## A search among films with (100) faces for a chosen work function

Here the question is which of 9 films with (100) faces reaches a work function of 4.86 eV, give or take 0.03 eV. The work function is computed for one candidate at a time, with PBE in GPAW.

The following table collects the mean nearest-neighbour distance of the candidates, as obtained in earlier calculations.

\begin{tabular}{lrrr}
\hline
candidate & crystal structure & film & mean nearest-neighbour distance (Å) \\
\hline
Zr9Si4C2(100) & – & 11 Å, C at the surface & 2.42 \\
WSiGe(100) & Cmmm & 4.7 Å & 2.61 \\
Sn3TeSe2(100) & Immm & 6.5 Å & 2.94 \\
CoPdAs(100) & Pnma & 13.0 Å & 2.39 \\
TiVO4(100) & I-4m2 & 5.7 Å & 1.85 \\
NiCu5(100) & C2/m & 11.4 Å & 2.51 \\
Al5Ni(100) & C2/m & 6.7 Å & 2.67 \\
CoNiGe2(100) & Pmn2\_1 & 6.8 Å & 2.33 \\
VO2(100) & rutile & 4.6 Å & 1.81 \\
\hline
\end{tabular}

The choice is guided by earlier results for films with (100) faces, in which a larger mean nearest-neighbour distance mostly goes with a smaller work function.

1. The search begins with Zr9Si4C2(100), for which the work function is 3.31 eV.
2. This is too low, so we move to a crystal with a smaller mean nearest-neighbour distance: VO2(100), with 1.81 Å. It gives 5.54 eV.
3. Because the last result is too high, the next choice is CoPdAs(100), a crystal with a larger mean nearest-neighbour distance (2.39 Å). It gives 4.84 eV.

That is within the tolerance, so the search ends with this crystal.